Of 13 crystals that contain vanadium, which reaches a formation energy of −0.68 eV/atom (tolerance 0.06 eV/atom)? Each candidate is calculated in turn with PET-OMat-S in UPET 0.3.1.

Mean nearest-neighbour distance of each candidate, from earlier calculations:

| candidate | mean nearest-neighbour distance (Å) |
|---|---|
| VCoPt2Si4 (Pm) | 2.405 |
| Ta6V7 (R-3m) | 2.633 |
| MgSc2V2Cd (Cmmm) | 2.808 |
| SrVP2 (Cmce) | 2.456 |
| VGe2Pb (P3m1) | 2.654 |
| SrVBi2 (I4/mmm) | 3.116 |
| VGe2Sn (P-4m2) | 2.525 |
| Ti3Nb2VN6 (Amm2) | 2.129 |
| ZrVN2 (P4/mmm) | 2.198 |
| V2MnCoSb2 (R3m) | 2.477 |
| V2Al (P4_2/mnm) | 2.484 |
| V3Pd3Pt2Ge2 (P3m1) | 2.515 |
| VCo4Ru5 (P4/mmm) | 2.536 |

The choice of candidate relies on earlier results for crystals that contain vanadium, in which a larger mean nearest-neighbour distance mostly came with a higher formation energy. For MgSc2V2Cd, calculated first, the result is 0.11 eV/atom. The result is too high. The next candidate is SrVP2, with a smaller mean nearest-neighbour distance of 2.456 Å. It gives −0.68 eV/atom. This crystal is the one sought. Search complete.